Search over 13 films with (100) faces for an ionisation energy of 7.0 eV, within 0.1 eV. Method: PBE. Program: VASP 6.6.1. One candidate per run. The band gap of each candidate is known from earlier calculations. The table lists them.

| candidate | crystal structure | film | band gap (eV) |
|---|---|---|---|
| Al5AsP3N(100) | – | 8 Å, N at the surface | 1.3 |
| Mg6SiGeSn(100) | Imm2 | 4.6 Å | 0.5 |
| Sr2ZrTiO6(100) | I4/m | 11.4 Å | 3.0 |
| Sc3GaN4(100) | I4/mmm | 4.5 Å | 1.3 |
| Ta2Nb3N5(100) | C2 | 5.2 Å | 0.1 |
| Cd5Te2Se3(100) | Imm2 | 4.5 Å | 1.9 |
| AlGa2SbAs2(100) | I-4m2 | 4.2 Å | 1.0 |
| Si4GeSn(100) | Imm2 | 4.0 Å, H-capped | 1.5 |
| MgZnO2(100) | Ama2 | 14.8 Å | 1.8 |
| AlB2N3(100) | I-4m2 | 6.8 Å | 1.5 |
| Al5P4N(100) | Imm2 | 3.7 Å | 2.1 |
| GaAlAs2(100) | P-4m2 | 6.1 Å | 0.3 |
| LaVO4(100) | I4_1/amd | 7.5 Å | 3.1 |

In earlier data on films with (100) faces, candidates whose band gap is larger mostly also have an ionisation energy that is higher. The next pick relies on this.

Starting with Ta2Nb3N5(100) gives an ionisation energy of 3.4 eV.

Too low, so the search moves to a larger band gap. LaVO4(100) has 3.1 eV and gives 7.0 eV.

This crystal meets the target. Done.